# Finding the strain along [010] under uniaxial stress at which WMo3Te8 (Imm2) has the desired density

Calculations with rev-vdW-DF2, run in VASP, are used to find the strain along [010] under uniaxial stress that gives WMo3Te8 (Imm2) a density of 8.31 g/cm³ within 0.02 g/cm³. Runs can be carried out at the following settings only: -2.4, -1.2, 0, +1.2 and +2.4 %.

The first run, at -1.2 %, gives 8.22 g/cm³.

It is known that stretching a crystal usually lowers its density. With the current value too low, this points to -2.4 % as the next setting, which gives 8.30 g/cm³. The result lies within the tolerance of the target value, so the search is complete after two runs.